For TiW3 (P2/m), the uniaxial stress depends on strain along [001] under uniaxial stress. The aim is a value of −3.7 GPa, within 0.4 GPa. The calculations are done with PBE in CP2K. The settings at which a calculation may be performed are restricted to -1.5, -0.75, +0.75 and +1.5 %.

The first result is 1.8 GPa. It comes from the run at +0.75 %.

So far the result was too high. It is known that more stretching needs more tensile stress. That pointed to −1.5 % as the next setting. The run gave −3.9 GPa.

This result is within the tolerance. In total the search used two runs.

An interpolation between the runs gives a setting of about −1.421 % for exactly −3.7 GPa.